This section determines the share of K replaced by Li required for KI (rock salt) to reach a shear modulus of 10 GPa within 1 GPa. All runs were performed in Quantum ESPRESSO 7.5 at the PBEsol level. Only the settings 0, 25, 75 and 100 % can be used for the runs.

The first run, at 100 %, gave 15 GPa.

A value that was too high was obtained with the first run, which used an extreme setting. Settings on one side only are left to be tried. 75 % was run next and yielded 10 GPa. With this result inside the tolerance, the search was concluded after two runs.